**A search of films that contain tellurium for a given ionisation energy**

This experiment searches 11 films that contain tellurium for an ionisation energy of 7.355 eV, allowing 0.070 eV either way. Each candidate is calculated separately with HSE06@PBE, using GPAW 26.7.0. All calculations start from structures that were relaxed earlier with PBEsol. The following values of band gap come from earlier calculations on the candidates.

```
candidate          crystal structure    film  band gap (eV)
GaAgTeSe(010)                     Cc   8.6 Å            2.1
PbTe(001)                  rock salt   9.6 Å            1.1
Y2TeO6(10-11)                    R-3  14.7 Å            4.7
CdTe(10-10)                 wurtzite  15.9 Å            1.9
GeSn2Te2Se(11-20)               P3m1   6.4 Å            0.6
ZnTe(10-10)                   P6_3mc   3.7 Å            2.9
Zn5Te4Se(100)                    I-4   4.7 Å            2.8
Na2CdSnTe4(100)                I-42m   4.1 Å            2.1
Zn2TeS(11-20)                    R3m   4.0 Å            3.6
K4TeSe(11-20)                   R-3m   8.3 Å            2.4
Zn2TeSe(11-20)                   R3m   4.1 Å            3.3
```

Earlier results for films that contain tellurium show that those with a larger band gap mostly have a higher ionisation energy. This guides the choice of the next candidate.

The first candidate is GaAgTeSe(010), with an ionisation energy of 5.881 eV. The result lies below the target, which points to a larger band gap. The next candidate is Zn2TeS(11-20), with 3.6 eV, and it gives 6.361 eV. Since the value is too low, the next crystal should have a larger band gap. The choice is Y2TeO6(10-11), at 4.7 eV, and it yields 7.328 eV. This value satisfies the tolerance, and the search among the crystals stops with this one.